Among 12 crystals of space group C222, we look for a minimum direct gap of 5.73 eV, within 0.20 eV. The minimum direct gap of each candidate is calculated in turn, with r2SCAN in VASP. The crystal structures were relaxed beforehand with a different method, PBEsol.

Here are the candidates together with their known mean atomic mass.

```
candidate,mean atomic mass (u)
Ga6AsP5,54
GeC2O6,21
TiGe2O6,32
SnC2O6,27
Al2InAs3,66
ZrTi3O8,30
In6AsP5,77
Al3P2N,26
SiC2O6,16
ZrHfGe2O8,45
Ti2GeO6,29
TiSi2O6,22
```

Among crystals of space group C222, a higher mean atomic mass has mostly gone with a smaller minimum direct gap in earlier results. This tells us where to look first.

1. The first candidate is In6AsP5, and its minimum direct gap comes out as 0.95 eV.
2. The result is below the target, so the next candidate should have a lower mean atomic mass. We take ZrTi3O8, whose mean atomic mass is 30 u, and get 2.66 eV.
3. We fell short, so next comes GeC2O6, whose mean atomic mass of 21 u is lower. Its result is 4.99 eV.
4. The linear estimate gives a mean atomic mass of about 18 u. The nearest candidate left is SiC2O6, whose mean atomic mass is 16 u, and its result is 7.38 eV.

After four runs, the search ends without a match. The results so far, together with the rule that guided the search, place the wanted crystal at a mean atomic mass between 16 u and 21 u, but none of the untried candidates falls in that range. The closest result was that of GeC2O6, at 4.99 eV.